**The formation energy of crystals of space group I-4m2 and the search for a target value**

The task was to find which of 11 crystals of space group I-4m2 had a formation energy of -0.4507 eV/atom, within 0.1000 eV/atom. The formation energy was calculated with PBEsol in VASP for one candidate at a time. Before the search began, the mean atomic mass of each candidate was known. It is given below.

```
candidate  mean atomic mass (u)
Hf2TiNbN4                 69.22
Ge3Pb5C2                 127.79
Zn5Te3Se2                 86.76
ScAl2InN4                 33.72
LaNb2CuO7                 45.48
MnCd2S3                   62.66
B7SbN6                    20.11
LaTi2TaO8                 45.30
TlFeNiS2                  76.61
KScAg4O4                  57.95
CdSn4S5                   74.75
```

Earlier results for crystals of space group I-4m2 showed that those with a higher mean atomic mass mostly had a higher formation energy, and this was used to guide the choice of candidates. The search began with MnCd2S3. Its formation energy came out as -0.5818 eV/atom. To bring the value up, a candidate with a higher mean atomic mass was needed. The choice was Hf2TiNbN4, at 69.22 u, and its result was -1.7767 eV/atom. Against the rule of thumb, Hf2TiNbN4 took the result further from the target. The mean atomic mass was clearly not the only thing that counted, and the search went on. Since the result was below the target, I moved to a higher mean atomic mass and took Ge3Pb5C2 (127.79 u). This gave 0.8688 eV/atom. A straight line through the last two results put the target at a mean atomic mass of about 98.58 u. Of the remaining candidates, Zn5Te3Se2 came closest, with 86.76 u, and it gave -0.4854 eV/atom. This crystal was therefore the one sought, found after four runs.